A screen of crystals that contain strontium by volume per atom

In this part we want to find which of 9 crystals that contain strontium has a volume per atom of 17.2 Å³, within 2.0 Å³. The volume per atom is calculated for one candidate at a time with PBE in VASP 6.6.1. For every candidate the mean atomic mass is already known, and we list it here.

```
candidate,mean atomic mass (u)
SrSc3Zn (Cmmm),58
SrO (NiAs type),52
SrRhN2 (P4/mmm),55
KSr (wurtzite),63
SrTi2O4 (I4/mmm),35
SrYN (P4_2/mmc),64
SrSc (P6_3/mmc),66
SrTlB6 (P4/mmm),45
SrScH6 (Pm),17
```

Previous results for crystals that contain strontium suggest that the mean atomic mass and the volume per atom tend to rise together: a higher mean atomic mass mostly means a larger volume per atom. We let this guide our choice.

First we calculated SrScH6: 9.2 Å³.

That falls short of the target. Moving to a higher mean atomic mass, we tried SrTi2O4 at 35 u, which gives 11.6 Å³.

Since this is too low, the next candidate should have a higher mean atomic mass. We chose SrTlB6 (45 u) and got 14.8 Å³.

A straight line through the last two results puts the target at a mean atomic mass of about 52 u. Of the candidates left, SrO comes nearest (52 u), and it gives 17.4 Å³.

That is close enough, so this is the one.